# Search over pressure for a given minimum direct gap of Mg2Cd4Te3Se3 (P3m1)

At which pressure does the minimum direct gap of Mg2Cd4Te3Se3 (P3m1) come to 0.67 eV, within 0.01 eV? Calculations with PBEsol in VASP 6.6.1 are used to answer this. The available settings are limited to 0, 1.5, 3 and 6 GPa.

Starting at 0 GPa, the result is 0.52 eV. Starting from an extreme setting gave a value that is too low. That leaves settings on one side only, and the next run, with 1.5 GPa, gives 0.57 eV. The change was in the right direction but too small. A run further on, at 3 GPa, gives 0.61 eV. The linear estimate from the last two runs is about 5.2 GPa. The closest setting that can be run is 6 GPa, and it gives 0.67 eV. The result lies close enough to the target of 0.67 eV, so no further run is needed.